The question here is which of the 14 crystals of space group R-3m comes to a bulk modulus of 52 GPa, to within 7 GPa. Calculations are done one candidate at a time, with PET-OMat-S in UPET.

Previous calculations supply the mean nearest-neighbour distance of each candidate, shown in the table that follows.

| candidate | mean nearest-neighbour distance (Å) |
|---|---|
| Mn2Ni3O5 | 2.16 |
| Sc7GaN8 | 2.24 |
| MgAl4 | 2.85 |
| RbBiTe2 | 3.32 |
| ZnPbS2 | 2.70 |
| Li5Zr2 | 2.72 |
| LaMg2Pt9 | 2.75 |
| Sr10As5Br4Cl | 3.15 |
| Pb5TeSe2S2 | 3.08 |
| Al2In2CoAu | 2.55 |
| Sc7AlN8 | 2.23 |
| HgSnSe2 | 2.96 |
| Zr2Hf2C3N | 2.30 |
| Sc7InN8 | 2.26 |

Earlier results for crystals of space group R-3m show that those with a larger mean nearest-neighbour distance mostly have a lower bulk modulus, and this guided the choice of candidates.

First candidate: RbBiTe2, 24 GPa. As the result falls short of the target, the next candidate has a smaller mean nearest-neighbour distance. Sr10As5Br4Cl (3.15 Å) yields 26 GPa. To bring the value up, a candidate with a smaller mean nearest-neighbour distance is needed. HgSnSe2, whose mean nearest-neighbour distance is 2.96 Å, gives 50 GPa. As this is close enough to the target of 52 GPa, no further crystals were examined.